**Selecting from crystals of space group P-6m2 by maximum zone-centre phonon frequency without LO shift**

This section searches 10 crystals of space group P-6m2 for a maximum zone-centre phonon frequency without LO shift of 617.9 cm⁻¹, within 20.0 cm⁻¹. Each candidate is calculated in turn with MACE-MPA-0 in MACE. The candidates and their known mean atomic mass are listed below.

```
candidate  mean atomic mass (u)
Co6RuW                     79.8
CsLuMn2O6                  51.4
Co7Si4                     47.7
Ni3CuBi2                  109.6
La2InBiO6                  69.8
K2NbAuO4                   54.0
MnZnAl9Mo                  38.3
Pt4GePb                   176.7
TaMnFe4                    76.5
ScTaGeO                    78.6
```

For crystals of space group P-6m2, earlier results link mean atomic mass and maximum zone-centre phonon frequency without LO shift. A higher value of one mostly comes with a lower value of the other. The choice of candidates follows this. The first candidate is K2NbAuO4. Its maximum zone-centre phonon frequency without LO shift comes out as 800.7 cm⁻¹. This result is too high. A crystal with a higher mean atomic mass is therefore next. This is Co6RuW, with a mean atomic mass of 79.8 u. It gives 251.7 cm⁻¹. By a straight line through the last two points, the target lies near a mean atomic mass of 62.6 u. Of the candidates left, La2InBiO6 is closest, with 69.8 u. It yields 589.9 cm⁻¹. The mean atomic mass of the wanted crystal is expected between 54.0 u and 69.8 u. This follows from the results so far and the rule used in the search. No untried candidate falls between these values. The search closes after three runs. The nearest result is that of La2InBiO6, at 589.9 cm⁻¹.